# Ti4Si3Ge (P2/m): strain along [001] under uniaxial stress required for a target uniaxial stress

The question is at which strain along [001] under uniaxial stress the uniaxial stress of Ti4Si3Ge (P2/m) reaches -2.00 GPa, within 0.30 GPa. Calculations with PBEsol in GPAW answer it. Calculations are available only at -1.6, -0.8, +0.8 and +1.6 %.

Starting at +1.6 %, the result is 2.70 GPa.

Since more stretching needs more tensile stress and the present value is too high, -0.8 % is the natural next setting. It yields -1.43 GPa.

Continuing in the same direction, the run at -1.6 % gives -2.82 GPa.

The target of -2.00 GPa lies between the results for the neighbouring settings -1.6 % and -0.8 %, yet neither comes within the tolerance. The closer is -0.8 %, with -1.43 GPa, and a straight line between the two results reaches the target at about -1.13 %.

Each run described above appears in the table below, in the order carried out.

```
strain (%)  uniaxial stress (GPa)
1.6                          2.70
-0.8                        -1.43
-1.6                        -2.82
```